We set out to find which pressure gives Mg2Si (antifluorite) a lattice parameter a of 6.285 Å, within 0.009 Å, by calculating with r2SCAN in GPAW. The calculations can only be run at a fixed set of settings, however: 0, 1.5, 3, 4.5 and 6 GPa.

The opening run is made at 0 GPa and returns 6.338 Å. Because pressure usually shortens the lattice parameters, a value that is too high points towards 3 GPa. Running that setting yields 6.240 Å. Drawing a straight line through the two most recent results puts the target near 1.6 GPa. We run at 1.5 GPa, the closest setting on offer, and get 6.287 Å. Close enough to the target of 6.285 Å, that result ends the search.

The table that follows brings together every run mentioned so far, in the order in which it was made.

| pressure (GPa) | a (Å) |
|---|---|
| 0 | 6.338 |
| 3 | 6.240 |
| 1.5 | 6.287 |